**On the choice of pressure that gives GaCuO2 (P3m1) a desired volume per atom**

For GaCuO2 (P3m1), the aim is to find the pressure at which the volume per atom comes to 11.809 Å³ within 0.030 Å³. Calculations with PBE+D3, carried out in VASP, settle the matter. The calculations, however, can be carried out only at the settings 0, 2, 4 and 6 GPa, and the answer must therefore be sought among these values.

At 0 GPa, the starting point, the result is 12.286 Å³.

It is known that pressure lowers the volume per atom. With the current value too high, this fixes the side on which the search must continue, and the run with 2 GPa returned 12.037 Å³.

The last two runs, joined by a straight line, suggest that the target is reached at about 3.8 GPa. We therefore take 4 GPa, the nearest setting, and obtain 11.813 Å³.

This meets the target 11.809 Å³ within the tolerance, which concludes the search after three runs.